This search looked for the strain along [110] under uniaxial stress that brought the transverse strain of Na2Te (antifluorite) to -0.42 %, with a tolerance of 0.05 %, using PET-OMat-S in UPET. Only the settings -1.6, -0.8, +0.8 and +1.6 % were available for the runs.

The first run, at -1.6 %, gave 0.47 %. The current value was too high, and a crystal that is stretched in one direction usually shrinks across it. Accordingly, +0.8 % was chosen as the next setting. Its run gave -0.23 %.

The last two runs, joined by a straight line, pointed to about +1.45 %. At +1.6 %, the closest available setting, the result was -0.45 %. This met the tolerance, and no further runs were needed. In total, three runs were made.

The table below lists every run described above, in the order in which it was carried out.

```
strain (%),transverse strain (%)
-1.6,0.47
0.8,-0.23
1.6,-0.45
```